# Finding the pressure that gives CaS (rock salt) a target mean nearest-neighbour distance

For CaS (rock salt), the pressure is sought at which the mean nearest-neighbour distance comes to 2.7736 Å (within 0.0040 Å). Calculations with r2SCAN in VASP 6.6.1 were used for this. The available settings are limited to 0, 1.5, 3 and 6 GPa.

At 0 GPa, a value of 2.8521 Å is obtained. The value so far is too high. Since pressure usually brings the atoms closer together, the next run uses 1.5 GPa, which gives 2.8300 Å. A linear estimate from the last two runs puts the target at about 5.3 GPa. The closest setting available, 6 GPa, was used and gives 2.7747 Å. The result is close enough to the target of 2.7736 Å, and three runs were needed in total.